Out of 11 crystals that contain manganese, which one has a density of 12.9 g/cm³, within 0.3 g/cm³? We calculate density one candidate at a time with PBEsol in the unnamed code. What we do know up front is the mean atomic mass of every candidate:

```
candidate    structure  mean atomic mass (u)
MnCoRuSi         F-43m                 60.76
TaMnB2            Amm2                 64.38
MnFeNi4Pt2      I4/mmm                 91.96
Na6MnCl8         Fm-3m                 31.77
MnCrAs2         Pmc2_1                 64.19
MnCoTeC         Pmn2_1                 63.37
Ti2MnFeO6           R3                 30.25
Mn3Co2Ni7         P2/m                 57.79
MgMnC2O6           R-3                 19.93
Mg14MnCuO16     P4/mmm                 22.34
MnMoB4            Pmmm                 32.35
```

Earlier results for crystals that contain manganese show that those with a higher mean atomic mass mostly have a higher density. We can use that to guide the choice. We begin with MnCoTeC and get a density of 7.7 g/cm³. This is too low. A crystal with a higher mean atomic mass is next. This is MnFeNi4Pt2, with a mean atomic mass of 91.96 u. It gives 12.7 g/cm³. That matches the target of 12.9 g/cm³ within the tolerance, so this crystal is the one we wanted.